To establish the biaxial strain in the (001) plane that gives Hf2TaNbGe4 (Pmmm) a density of 10.91 g/cm³ (tolerance 0.02 g/cm³), a series of PBEsol calculations was performed with GPAW. Runs are available at -1.2, 0, +1.2 and +2.4 % and at no other settings.

At 0 %, the initial run gave a value of 11.05 g/cm³.

It is known that stretching a crystal usually lowers its density. With the current value too high, the search moved to +1.2 %, where the result was 10.92 g/cm³. The result is within the tolerance, and no further runs were needed. In total the search took two runs.